The question is which of 9 elemental crystals reaches a degree of spin polarisation near the Fermi level of 27 %, give or take 1 %. Each candidate gets its own r2SCAN+rVV10 calculation in VASP.

For each candidate, the mean nearest-neighbour distance is already known from earlier calculations, as shown in the table.

| candidate | structure | mean nearest-neighbour distance (Å) |
|---|---|---|
| Ir | bcc | 2.6807 |
| Fe | bcc | 2.4706 |
| Ni | bcc | 2.3882 |
| Co | fcc | 2.4743 |
| Ni | fcc | 2.4537 |
| Ni | hcp | 2.4383 |
| Co | hcp | 2.4541 |
| Ni | I4/mmm | 2.4054 |
| Co | P6_3/mmc | 2.4637 |

So to pick the next candidate, we lean on what earlier results show for elemental crystals: those with a larger mean nearest-neighbour distance mostly have a lower degree of spin polarisation near the Fermi level. Starting with Co (fcc), the result is 61 %. The value being too high, the search turns to Ir, which has a larger mean nearest-neighbour distance (2.6807 Å). Its calculated value is 27 %. That's within the tolerance of the target, so we have found our crystal.